Finding the biaxial strain in the (010) plane that gives LuYTa2O8 (P2) the wanted volume per atom

For LuYTa2O8 (P2) I looked for the biaxial strain in the (010) plane that gives a volume per atom of 12.28 Å³, accepting a deviation of up to 0.03 Å³. The calculations were done with r2SCAN in VASP. The settings open to me are -2.4, -1.2, 0, +1.2 and +2.4 %. Nothing in between can be run.

My first setting was 0 %, which gives 12.13 Å³.

It is known that stretching a crystal usually gives it more volume. The value I have is too low, so I stepped to +2.4 % on the appropriate side and obtained 12.41 Å³.

The straight line through the last two results meets the target at about +1.3 %. At +1.2 %, the closest setting, the result is 12.28 Å³.

This is close enough to the target of 12.28 Å³, and the search ends after three runs.